Identifying a crystal with the required shear modulus among crystals that contain aluminium

From a set of 11 crystals that contain aluminium, a crystal with a shear modulus of 96.4 GPa is sought, with a tolerance of 3.0 GPa. The shear modulus is computed for one candidate at a time using PBEsol in the unnamed code. The following table gives the formation energy of each candidate, taken from previous calculations.

| candidate | formation energy (eV/atom) |
|---|---|
| ScAl2Cu3O6 (C2/m) | −2.18 |
| AlCu2Ag (P4mm) | −0.08 |
| Al2InSbAs2 (P3m1) | −0.21 |
| Al5SbAsP3 (R3m) | −0.41 |
| Sc2AlGaO6 (R3) | −3.01 |
| TaAl3Rh2 (P4mm) | −0.67 |
| TiAlPt2 (P4/mmm) | −0.98 |
| AlIn3Se4 (Pm-3m) | −0.40 |
| Y3Mg2Al (P-3m1) | −0.23 |
| Al3Ga2InSb6 (Pm) | −0.10 |
| ScAl3O6 (R3) | −3.19 |

For crystals that contain aluminium, previous results indicate that the shear modulus is mostly lower where the formation energy is higher. The next candidate is chosen on this basis. The search begins with ScAl2Cu3O6. Its shear modulus is calculated to be 67.9 GPa. The value lies below the target. The search therefore moves to ScAl3O6, whose formation energy of −3.19 eV/atom is lower, and obtains 119.7 GPa. A linear estimate from the two most recent results puts the target near a formation energy of −2.74 eV/atom. The nearest remaining candidate is Sc2AlGaO6 (−3.01 eV/atom), which yields 94.7 GPa. This crystal meets the criterion, and no further candidates need to be examined.